Runs with PBEsol in VASP 6.6.1 are to find the biaxial strain in its plane at which the work function of TaSnSe4 (single layer) is 5.451 eV, within 0.010 eV. All structures had been relaxed with PBE before these calculations. The settings are limited to -1, 0, +1 and +2 %.

The first setting, 0 %, gives 5.371 eV. Below target, direction unknown. Second run at -1 %: 5.312 eV. By a linear estimate the target lies at about +1.4 %. Next run at +1 %, the nearest setting: 5.429 eV. Right direction, not far enough. Next +2 %: 5.489 eV. Between +1 % and +2 % the result crosses the target of 5.451 eV, but both miss the tolerance, and there is no setting between them. Best result: 5.429 eV, for +1 %. A straight line between the two reaches the target near +1.4 %.